The question here is at which strain along [1-100] under uniaxial stress the isotopically pure lattice thermal conductivity at 300 K of SiC (P3m1) reaches 361.2 W/(m K), within 3.0 W/(m K). Calculations with PET-OMAD-S in UPET are used to answer it. Calculations are available only at the following settings: -2, -1, 0, +1 and +2 %.

At 0 %, the first run gives 339.9 W/(m K).

This is too low, and from one run alone we cannot tell which way to go. A second run at -1 % gives 347.8 W/(m K).

The last two runs, joined by a straight line, suggest about -2.7 %. We therefore try -2 %, the nearest available setting, which gives 359.7 W/(m K).

At -2 % we obtain 359.7 W/(m K), which meets the target. The search needed three runs.